# Finding the strain along [001] under uniaxial stress that gives RbKRhF6 (F-43m) a desired transverse strain

For RbKRhF6 (F-43m), the strain along [001] under uniaxial stress is sought at which its transverse strain comes to −0.215 %, within 0.050 %, by means of PBEsol calculations performed with GPAW. Calculations are available only at -1.5, -0.75, +0.75 and +1.5 %, so the answer can be given only in terms of these settings.

The search begins at +1.5 %, where the calculation yields −0.502 %.

It is established that a crystal that is stretched in one direction usually shrinks across it. As the value found up to this point is too low, the search continued at +0.75 %, where the calculation gave −0.240 %. With this value inside the tolerance, the search is complete, having taken two runs in total.